The question was which of 9 crystals that contain selenium had a density of 5.695 g/cm³, within 0.070 g/cm³. It was answered by PBE calculations in CP2K, one candidate after another. Known values of mean atomic mass for the candidates are listed below.

| candidate | structure | mean atomic mass (u) |
|---|---|---|
| VGaSb4Se10 | Cm | 87.34 |
| Hf4TeSe2S5 | Cm | 96.65 |
| Sn6Se5S | P2/m | 94.93 |
| NbPSe4 | Cmmm | 73.29 |
| LiPSe2 | Cm | 48.96 |
| Sc2ZrAs2SeS | Pmm2 | 63.14 |
| Sn2Pb4TeSeS4 | Amm2 | 116.75 |
| ScSbSe3 | Immm | 80.73 |
| TaBiSe4 | Cm | 117.64 |

Candidates were chosen using a trend seen in earlier results for crystals that contain selenium, where a higher mean atomic mass mostly came with a higher density.

The first candidate was LiPSe2, with a density of 3.905 g/cm³.

To raise the value, a higher mean atomic mass was needed. Sn6Se5S, with a mean atomic mass of 94.93 u, came next and gave 5.670 g/cm³.

This crystal met the target of 5.695 g/cm³ and was therefore the one sought.